## Screening crystals of three elements for a target maximum zone-centre phonon frequency without LO shift

Calculations with PBEsol in VASP are used to identify which of 12 crystals of three elements has a maximum zone-centre phonon frequency without LO shift of 261.9 cm⁻¹, within 20.0 cm⁻¹. The candidates are treated one at a time. The mean nearest-neighbour distance of each candidate is known from earlier calculations and is listed below.

| candidate | structure | mean nearest-neighbour distance (Å) |
|---|---|---|
| In2BiAs | P-4m2 | 2.7317 |
| SrCd3F8 | Pm-3m | 2.3638 |
| Cs2PtCl6 | Fm-3m | 2.6090 |
| Al5Sb3P2 | R3m | 2.4889 |
| LaAlO3 | R-3c | 2.0158 |
| Al4CuRu | Cmmm | 2.5806 |
| TiAl2Ag | I-4m2 | 2.7485 |
| ZrRu3C | Pm-3m | 2.1921 |
| MnFeNi | P3m1 | 2.3684 |
| GaBN2 | R3m | 1.6486 |
| CdSnS2 | R-3m | 2.7630 |
| Al3GaSb4 | Cm | 2.6603 |

For crystals of three elements, earlier results indicate that the maximum zone-centre phonon frequency without LO shift is mostly lower where the mean nearest-neighbour distance is larger. The choice of the next candidate follows this.

The search begins with ZrRu3C, which gives 549.4 cm⁻¹.

Since the value is too high, a candidate with a larger mean nearest-neighbour distance follows, namely Al4CuRu with 2.5806 Å. The calculation gives 425.6 cm⁻¹.

This is too high, so a crystal with a larger mean nearest-neighbour distance is taken next: TiAl2Ag, whose mean nearest-neighbour distance is 2.7485 Å. It gives 322.3 cm⁻¹.

With the value too high, CdSnS2 is chosen next for its larger mean nearest-neighbour distance of 2.7630 Å. Its result is 239.1 cm⁻¹.

The search ends here without a match. Taken together with the guiding rule, the results so far place the mean nearest-neighbour distance of the wanted crystal between 2.7485 Å and 2.7630 Å, yet none of the untried candidates falls in this interval. The closest result, obtained after four runs, was that of CdSnS2, at 239.1 cm⁻¹.